Using optPBE-vdW in VASP, we search for the strain along [110] under uniaxial stress at which the mean nearest-neighbour distance of BP (zinc blende) lies within 0.0001 Å of 1.9769 Å. Runs are available only at -2, -1, 0, +1 and +2 %, and no intermediate settings may be used.

The first run, at 0 %, gives 1.9762 Å.

At this stage the value is too low. It is known that stretching a crystal usually moves its atoms apart, and so the setting +2 % should bring the value closer to the target. The run gives 1.9769 Å.

The result lies within the tolerance, and the search for 1.9769 Å is complete after two runs.